### Selection of crystals of space group P-43m by isotopically pure lattice thermal conductivity at 300 K

Among 15 crystals of space group P-43m, a crystal with an isotopically pure lattice thermal conductivity at 300 K of 10.72 W/(m K) within 2.00 W/(m K) is sought. The isotopically pure lattice thermal conductivity at 300 K is obtained for one candidate after another from PET-OMAD-S calculations in UPET. The table below lists the Debye temperature of each candidate, as known from earlier calculations.

| candidate | elastic Debye temperature (K) |
|---|---|
| Be4TeS3 | 517.2 |
| In4Sb3P | 197.9 |
| Si4GeC3 | 760.9 |
| Cd4TeS3 | 195.4 |
| Al3InP4 | 416.9 |
| MgBe3Se4 | 366.4 |
| Ga3InAs4 | 282.1 |
| Zn3HgTe4 | 189.9 |
| GaIn3P4 | 302.9 |
| Ga3InP4 | 357.2 |
| Zn3CdS4 | 309.7 |
| ZnBe3Se4 | 384.7 |
| Cd4Se3S | 181.8 |
| In4As3P | 245.6 |
| InB3N4 | 901.0 |

For crystals of space group P-43m, earlier results indicate that the isotopically pure lattice thermal conductivity at 300 K is mostly higher where the Debye temperature is higher. This trend is used to select the next candidate. For ZnBe3Se4, the first candidate, the calculated isotopically pure lattice thermal conductivity at 300 K is 33.38 W/(m K). Since the result exceeds the target, the next candidate should have a lower Debye temperature. This is Zn3HgTe4 (189.9 K), which gives 2.74 W/(m K). From a straight line through the previous two results, the target should lie at a Debye temperature of about 240.6 K. The nearest remaining crystal, In4As3P at 245.6 K, gives 24.18 W/(m K). Drawing a straight line through the two most recent results gives a Debye temperature of roughly 210.6 K. Among those left, In4Sb3P (197.9 K) is nearest and yields 7.84 W/(m K). The search is closed without a match. Based on the results obtained and the rule used to guide the search, the desired crystal should have a Debye temperature between 197.9 K and 245.6 K, but none of the remaining candidates falls in that range. The closest result was that of In4Sb3P, at 7.84 W/(m K).